**Adjusting the isotropic strain to set the volume per atom of Ge (diamond)**

The search concerned Ge (diamond): at which isotropic strain would its volume per atom be 21.9 Å³, within 0.1 Å³? It was carried out with PBE+D3(BJ) in the unnamed code. No settings other than -2.94, -1.91, 0 and +0.52 % could be used for the runs.

Starting at 0 %, the calculation gave 23.1 Å³. The value obtained so far was too high. Since a stretched lattice has more volume per atom, the next run used -1.91 %, which gave 21.9 Å³. With this value inside the tolerance, the search was complete after two runs.